## Finding the biaxial strain in the (001) plane at which CaLa2S4 (I-42d) reaches a chosen in-plane stress

Using SevenNet 0.13.0 and SevenNet-0, we search for the biaxial strain in the (001) plane at which CaLa2S4 (I-42d) reaches an in-plane stress of 1.533 GPa within 0.200 GPa. Calculations are available only at the following settings: -2, -1, +1 and +2 %.

A first calculation at +2 % returns 2.086 GPa. Recall that more stretching needs more tensile stress. The value so far being too high, the next run takes -1 %, and the result is -1.284 GPa. With the target between the values for -1 % and +2 %, we choose +1 % in between and find 1.099 GPa. Since +1 % and +2 % are neighbours and their results straddle 1.533 GPa without either falling within the tolerance, no available setting fits. The best we can do is +1 %, at 1.099 GPa. Drawing a straight line between the two results, the target is reached at about +1.4 %.